We search for the strain along [1-100] under uniaxial stress that brings the uniaxial stress of AlCu (WC type) to -1.19 GPa ± 0.30 GPa. All runs use EAM in LAMMPS 22 Jul 2025. Only the settings -2, -1, +1 and +2 % can be used.

At +2 %, the first run gives 2.21 GPa. The value so far is too high. Since more stretching needs more tensile stress, the next setting is -1 %. It gives -1.31 GPa. The result meets the target of -1.19 GPa within the tolerance. The search ends after two runs.